The task: find the biaxial strain in the (001) plane at which the band gap of SiC (zinc blende) comes to 1.01 eV, within 0.03 eV. The runs use PBEsol in Quantum ESPRESSO 7.5. The choice of settings is fixed. Calculations can be done at 0, +1.5, +3 and +4.5 %, and at no other values.

First try: 0 %. This gives 1.24 eV. At the end of the range, the first run gave a value that is too high. That leaves settings on one side only. Next is +3 %, which gives 0.77 eV. The linear estimate from the last two runs is +1.5 %. Nearest to that is +1.5 %, which gives 1.00 eV. It meets the tolerance. In total the search took three runs.